At what pressure does Y2TaNbO8 (Immm) have a band gap of 4.56 eV, within 0.01 eV? HSE06@PBE runs in GPAW are used to find out. Geometries were taken from PBE relaxations done before these calculations. At 0, 5, 10 and 20 GPa a run is possible, and at no other setting.

At 0 GPa, the first result is 4.34 eV. Run one took an extreme setting and fell short. Settings on one side are all that is left. Trying 10 GPa gives 4.45 eV. The last two results, joined by a straight line, point to about 20.0 GPa. At 20 GPa, the closest setting, the value is 4.56 eV. This lies within the tolerance. Done in three runs.